One by one, 10 films that contain phosphorus can be calculated with PBEsol+D3 in GPAW 26.7.0. The question is which of them has an electron affinity of 4.135 eV, within 0.030 eV. The structures themselves come from an earlier relaxation with PBE.

Earlier calculations supply one number per candidate, the band gap:

| candidate | crystal structure | film | band gap (eV) |
|---|---|---|---|
| Ga2PN(11-20) | P3m1 | 7.1 Å | 1.03 |
| Al5Ga5As6P4(11-20) | – | 10 Å, P at the surface | 0.79 |
| AlGa3As2P2(010) | Cm | 4.0 Å | 1.86 |
| Al3Ga3Sb3As2P(10-10) | P31m | 12.5 Å | 0.62 |
| Al2PN(11-20) | P3m1 | 5.2 Å | 1.35 |
| GaAlP2(100) | P-4m2 | 5.8 Å | 0.47 |
| In3AsP2(100) | I-4m2 | 6.4 Å | 0.58 |
| Ga3Sb2P(100) | I-4m2 | 4.2 Å | 0.59 |
| AlIn2AsP2(11-20) | P3m1 | 8.3 Å | 1.39 |
| GaIn2AsP2(010) | Imm2 | 8.3 Å | 0.92 |

Among films that contain phosphorus, a larger band gap has mostly gone with a smaller electron affinity in earlier results, and the search uses this to pick candidates. We begin with AlIn2AsP2(11-20). Its electron affinity comes out as 3.888 eV. That is too low, so the next candidate should have a smaller band gap: GaIn2AsP2(010), at 0.92 eV. It gives 4.135 eV. This is the crystal the search was looking for, found after two runs.